To find the pressure that brings the density of InNiPd2 (F-43m) to 10.249 g/cm³, within a tolerance of 0.020 g/cm³, a sequence of PBE calculations was run with CP2K 2026.2. Only the settings 0, 2, 4 and 6 GPa are accessible to the calculations, which restricts the comparison to these points.

A calculation at 4 GPa provides the starting value of 10.525 g/cm³.

The result so far was too high, and since pressure raises the density, the next run used 0 GPa, which gave 10.255 g/cm³.

The result is therefore close enough to the target, and the search concluded after two runs.